### Finding a crystal with a target longitudinal speed of sound among crystals of space group P6_3/mmc

The task: among 13 crystals of space group P6_3/mmc, find one with a longitudinal speed of sound of 4.3 km/s, within 0.2 km/s. Each candidate takes a PBEsol calculation in VASP, run one after another. For guidance we use the mean atomic mass, which is known for all candidates:

| candidate | mean atomic mass (u) |
|---|---|
| BaAuBi | 181 |
| Sn | 119 |
| Li2CuSb | 50 |
| ZnMoN2 | 47 |
| YGaO3 | 41 |
| SrAl2P2 | 41 |
| CsNa2 | 60 |
| Ni2Sn | 79 |
| KHgSb | 120 |
| ScOs2 | 142 |
| SrRhAs | 88 |
| KLiS | 26 |
| Nb2AlN | 57 |

We can use a trend from earlier results: in crystals of space group P6_3/mmc, a higher mean atomic mass usually comes with a lower longitudinal speed of sound.

Starting with KHgSb, we get a longitudinal speed of sound of 2.7 km/s. This lies below the target. A crystal with a lower mean atomic mass comes next, namely SrRhAs (88 u), and the result is 4.3 km/s. So this is the crystal we wanted, found after two runs.